### Identifying a crystal with a specified band gap among crystals of four elements

The aim is to find which of 11 crystals of four elements has a band gap of 3.14 eV, within 0.07 eV. The band gap is calculated for one candidate at a time with r2SCAN in GPAW. The crystal structures had been relaxed with PBEsol before these calculations. The table lists the mean atomic mass of the candidates, which is already available.

| candidate | mean atomic mass (u) |
|---|---|
| ScGaCu2O4 (C2/m) | 38.22 |
| NiPt7Si5Ge3 (Pm) | 111.41 |
| AlGaIn2As4 (Cm) | 78.25 |
| BPS2O2 (C2) | 22.98 |
| AlGaAsP (R3m) | 50.65 |
| Al2Ga2AsP3 (Amm2) | 45.16 |
| MnBe3Au3Hg (R3) | 109.18 |
| Al2GaSb2As (P3m1) | 73.69 |
| MgZnGeO3 (P3m1) | 35.05 |
| CsRbW4O12 (F-43m) | 63.65 |
| HfCrAgS4 (P2/m) | 66.66 |

For crystals of four elements, earlier results indicate that the band gap is mostly smaller when the mean atomic mass is higher. This rule guided the next choice.

The search begins with Al2GaSb2As, which gives 0.00 eV. The value is below the target, and BPS2O2, with a lower mean atomic mass of 22.98 u, is tried next. It gives 3.11 eV. Since the result agrees with 3.14 eV, this crystal is the one that was looked for.